This search seeks the biaxial strain in the (001) plane for which ScNbSi2O8 (I-4m2) has a density of 4.041 g/cm³, with a tolerance of 0.010 g/cm³. Each run is a PBE calculation performed in VASP. Calculations are available only at the following settings: 0, +1.2, +2.4 and +3.6 %.

The initial setting is 0 %. This gives 4.184 g/cm³. So far the value is too high. It is known that stretching a crystal usually lowers its density. The search therefore moves to +1.2 %, and the result is 4.116 g/cm³. The last two results, joined by a straight line, point to about +2.5 %. Calculation at the nearest available setting, +2.4 %, returns 4.047 g/cm³. This value satisfies the tolerance, and the search therefore ends.